I want the share of Sb replaced by P at which InSb (zinc blende) has a density of 4.568 g/cm³, to within 0.040 g/cm³. To find it, I run PBE calculations in VASP 6.6.1. For the calculations, I am limited to 0, 25, 50, 75 and 100 %.

The first run, at 75 %, gives 4.857 g/cm³. Since the result is too high and a single run shows no direction, I add a run at 50 %. It yields 5.082 g/cm³.

The last step went the wrong way, so I try 100 % on the other side. It gives 4.577 g/cm³. The result lies within the tolerance, and I end the search.